**Setting the density of states near the Fermi level of CaIn2 (P6_3/mmc) by variation of share of In replaced by Ag**

At which share of In replaced by Ag does the density of states near the Fermi level of CaIn2 (P6_3/mmc) reach 0.28 states/eV per atom, within 0.02 states/eV per atom? This is determined by calculations with r2SCAN in VASP. No settings other than 0, 4.17, 8.33 and 25 % can be run.

The search begins at 4.17 %, which gives 0.20 states/eV per atom.

Below target. To learn the direction, 25 % is tried next: 0.46 states/eV per atom.

A straight line through the last two runs reaches the target at about 10.6 %. The nearest available setting, 8.33 %, gives 0.28 states/eV per atom.

This falls within the tolerance, so no further settings were tried.